Searching crystals of the Cu3Au type for a given lattice parameter a

Target: a lattice parameter a of 3.9723 Å, within 0.0600 Å. Candidates: 14 crystals of the Cu3Au type. Each is calculated in turn with PBE in VASP. The table lists the known mean atomic mass for each candidate.

| candidate | mean atomic mass (u) |
|---|---|
| GaP3 | 40.66 |
| Sc3W | 79.68 |
| Ba3Rh | 128.72 |
| Mn3O | 45.20 |
| Pb3Se | 175.14 |
| P3N | 26.73 |
| NaHf3 | 139.62 |
| Ga3O | 56.29 |
| Na3Ti | 29.21 |
| CsCl3 | 59.81 |
| AlC3 | 15.75 |
| Y3N | 70.18 |
| Os3Cl | 151.53 |
| BiSe3 | 111.47 |

Among crystals of the Cu3Au type, a higher mean atomic mass has mostly gone with a larger lattice parameter a in earlier results. The choice follows this trend. First: Ba3Rh. Result: 5.3362 Å. The last result is too high. A lower mean atomic mass points to P3N (26.73 u), which gives 3.6927 Å. A straight line through the last two results puts the target at a mean atomic mass of about 44.08 u. Mn3O comes nearest among those left, at 45.20 u, and gives 3.5172 Å. Contrary to the guide, Mn3O moves the result away from the target. Other factors besides the mean atomic mass matter here. The search continues. Since the value is too low, Sc3W is tried next for its higher mean atomic mass of 79.68 u. It gives 4.3702 Å. A linear estimate from the last two results gives a mean atomic mass of about 63.60 u. The closest remaining candidate is CsCl3, with 59.81 u. It gives 5.0154 Å. The result of CsCl3 is further from the target, not closer. So more than the mean atomic mass is at work. The search goes on. Since the value is too high, Ga3O is tried next for its lower mean atomic mass of 56.29 u. It gives 4.0257 Å. The result lies within the tolerance, so this is the crystal being sought.